Candidate search for a specified elastic constant C11 among crystals of three elements

Calculations with r2SCAN in GPAW were run on one candidate at a time to find which of 9 crystals of three elements had an elastic constant C11 of 91.0 GPa, within 4.0 GPa. Earlier calculations had already given mean nearest-neighbour distance for every candidate. These values are listed below.

```
candidate              mean nearest-neighbour distance (Å)
NaCuSe (P4/nmm)                                     2.6861
MgCuSn (half-Heusler)                               2.6766
In3SbP2 (P3m1)                                      2.5955
In2CdTe4 (I-4)                                      2.8145
Cs2IBr (Heusler)                                    3.8845
MgGeP2 (I-42d)                                      2.3869
ZrCoAs (half-Heusler)                               2.5138
ZnSnAs2 (I-42d)                                     2.5006
BaAg2S2 (P-3m1)                                     2.7652
```

In earlier results for crystals of three elements, a lower elastic constant C11 was mostly found where the mean nearest-neighbour distance was larger. This trend guided the search.

The first candidate was Cs2IBr, with an elastic constant C11 of 26.3 GPa. The value was too low. The search moved to a smaller mean nearest-neighbour distance with In2CdTe4 (2.8145 Å), which gave 36.8 GPa. To bring the value up toward the target, ZrCoAs was taken next for its smaller mean nearest-neighbour distance of 2.5138 Å. The result was 299.6 GPa. A straight line through the last two results put the target at a mean nearest-neighbour distance of about 2.7525 Å. Of the remaining candidates, BaAg2S2 came nearest, with 2.7652 Å, and it gave 90.5 GPa. This crystal was within the tolerance of the target, and the search ended after four runs.